Mean nearest-neighbour distance of Zn2PBr (R3m) as a function of biaxial strain in the (0001) plane

Using PET-MAD-S 1.6+D3(BJ) in UPET, I searched for the biaxial strain in the (0001) plane at which Zn2PBr (R3m) has a mean nearest-neighbour distance of 2.356 Å, within 0.001 Å. My runs can be set up at -1, 0, +1 and +2 % and nowhere else.

My first run was at 0 %, and the result is 2.348 Å. The current value is too low. From physics, stretching a crystal usually moves its atoms apart. The next setting is therefore +1 %, and there the value is 2.357 Å. That result lies close enough to the target of 2.356 Å, and the search stops after two runs. An interpolation between the runs gives about +0.89 % for exactly 2.356 Å.